The question is: what biaxial strain in the (010) plane brings the density of PdSe2 (P2_1/c) to 6.868 g/cm³, to within 0.020 g/cm³? The calculations use r2SCAN+rVV10 in VASP. Only the following settings can be used in a run: -3, -2, -1 and 0 %.

Run 1 is at -3 % and gives 6.986 g/cm³.

The next run uses -2 % and gives 6.871 g/cm³. This choice follows from two facts: the value so far is too high, and stretching a crystal usually lowers its density.

This lies within the tolerance around the target, and the search is complete after two runs.